Screen of crystals of space group P6_3/mmc that contain boron by volume per atom

Using PBE+U in VASP, the volume per atom is calculated candidate by candidate until one of the 11 crystals of space group P6_3/mmc that contain boron comes within 0.20 Å³ of 19.90 Å³.

The mean atomic mass is already known for every candidate and is listed below.

| candidate | mean atomic mass (u) |
|---|---|
| Eu2GdRh7B2 | 100.3 |
| Gd3Ni7BP | 77.0 |
| Gd3Ni7BC | 75.5 |
| Gd3Al3SiB2 | 66.9 |
| MnTlBO3 | 53.0 |
| Eu2GdNi7B2 | 74.5 |
| KMnBO3 | 25.5 |
| Eu3Ni7BC | 74.1 |
| GdAl3B3 | 38.7 |
| Eu3Pd7BC | 102.0 |
| Eu3Au7B2 | 154.7 |

Among crystals of space group P6_3/mmc that contain boron, a higher mean atomic mass has mostly gone with a larger volume per atom in earlier results, and the search uses this as a guide.

1. For Gd3Ni7BC, the first candidate, the result is 13.50 Å³.
2. With the result too low, Eu3Au7B2 follows, having a higher mean atomic mass of 154.7 u. It gives 19.89 Å³.

With this result, the search has found its crystal.